The volume per atom of HfMoN2 (P-6m2) and the biaxial strain in the (0001) plane needed to reach a given value

We now ask at which biaxial strain in the (0001) plane the volume per atom of HfMoN2 (P-6m2) reaches 10.682 Å³, to within 0.010 Å³, and we answer this with calculations using PBEsol in GPAW. In answering this, we are restricted to the settings at which a run can be made, namely -0.75, 0, +0.75 and +1.5 %.

We begin at 0 %, where the calculation yields 10.586 Å³. We know that stretching a crystal usually gives it more volume. With the current value too low, this points us toward +1.5 %, and the run there gives 10.771 Å³. By a linear estimate from the last two runs, the target should lie at about +0.78 %. The run at +0.75 %, the nearest setting available, gives 10.678 Å³. The result therefore lies close enough to the target of 10.682 Å³, and we stop after three runs.

It is helpful to see the whole sequence at once, so the table below gives each run described above in the order in which it was carried out.

```
strain (%)  volume per atom (Å³)
0                         10.586
1.5                       10.771
0.75                      10.678
```